### Screening crystals of two elements for a specified density

Using RPBE in VASP 6.6.1, we calculate the density of 13 crystals of two elements one after the other until one reaches 5.82 g/cm³ within 0.20 g/cm³. Each candidate comes with a known mean atomic mass, listed here.

| candidate | structure | mean atomic mass (u) |
|---|---|---|
| Cu2Te | antifluorite | 84.90 |
| TiC | zinc blende | 29.94 |
| VW2 | Fmmm | 139.54 |
| TiC | rock salt | 29.94 |
| TaSi2 | I4/mmm | 79.04 |
| SiC | zinc blende | 20.05 |
| Cu2Te | I4_1/amd | 84.90 |
| B13C2 | R-3m | 10.97 |
| Al2O3 | R-3c | 20.39 |
| GaN | zinc blende | 41.87 |
| Cu2Te | Imm2 | 84.90 |
| InAs | zinc blende | 94.87 |
| AlAg | Pmmn | 67.43 |

Within crystals of two elements, a crystal with a higher mean atomic mass mostly also has a higher density, according to earlier results. The choice of the next candidate rests on this.

The first candidate is AlAg, and its density comes out as 6.46 g/cm³. Since the result exceeds the target, the next candidate has a lower mean atomic mass. We take GaN (41.87 u) and find 5.78 g/cm³. GaN meets the target with 5.78 g/cm³, after two runs.